### Tuning the density of ZnCdO2 (Cm) by biaxial strain in the (010) plane

Calculations with PBE in GPAW 26.7.0 were used to locate the biaxial strain in the (010) plane at which the density of ZnCdO2 (Cm) came to 5.94 g/cm³, within 0.01 g/cm³. Only the settings -2, -1, 0, +1 and +2 % were available for the calculations.

The starting point was 0 %, with a result of 6.04 g/cm³.

It is known that stretching a crystal usually lowers its density. As the current value was too high, +1 % was tried next and yielded 5.99 g/cm³.

A straight line through the last two runs reached the target at about +2.0 %. The nearest available setting, +2 %, gave 5.94 g/cm³.

The target of 5.94 g/cm³ was thus met within the tolerance, and no further runs were made.